Adjusting pressure to reach a target lattice parameter c in NbW2CN2 (P3m1)

The task is to find the pressure that brings the lattice parameter c of NbW2CN2 (P3m1) to 18.0990 Å within 0.0005 Å. To this end, calculations were performed with r2SCAN in VASP 6.6.1. Only the settings 0, 2, 4 and 8 GPa are open to calculation in the present work.

The initial run was made at 0 GPa and produced 18.0981 Å.

The starting setting was the most extreme one available. Its value fell short of the target. Settings on the far side do not exist, so the search moved the other way. With 4 GPa, the value is 18.1036 Å.

The target lies between the results at 0 GPa and 4 GPa, so the next run was made at 2 GPa, which lies between them. It gave 18.1005 Å.

Although the target of 18.0990 Å lies between the results of the neighbouring settings 0 GPa and 2 GPa, neither result is within the tolerance, and the search concludes here. The closest is 0 GPa, with 18.0981 Å. A linear estimate between the two results puts the target near 0.8 GPa.